Using CP2K 2026.2 with LDA, candidates among 15 crystals of four elements are calculated one by one until one has a Debye temperature of 499 K, within 10 K. Listed here: volume per atom for every candidate, taken from earlier calculations.

```
candidate    structure  volume per atom (Å³)
ZrTiCo2As2       P-4m2                14.748
Al2BAs2P         I-4m2                18.381
Cd2Hg2SeS3        P3m1                25.400
Al2GaAg3Se6         C2                23.599
YInAg2Se4          I-4                27.497
Al2GaInSb4          Pm                29.495
CdSnTeSe          P4mm                26.340
Al2InAsP2        I-4m2                22.295
ZnAl2SiAs4       I-42m                21.590
InCuSeS             Cc                21.890
Zn5TeSe2S2       I-4m2                21.539
Al2Ga2SbP3          Pm                21.672
GaIn2Sb2P        I-4m2                28.675
GaIn3SbAs3        Amm2                27.769
GaIn3Sb2As2       Pmm2                29.185
```

Among crystals of four elements, a larger volume per atom mostly goes with a lower Debye temperature, according to earlier results. The choice follows this.

1. For GaIn3Sb2As2, taken first, the Debye temperature is 228 K.
2. To bring the value up, Al2BAs2P is chosen (volume per atom 18.381 Å³, smaller). Result: 497 K.

Match found. The search ends with this crystal.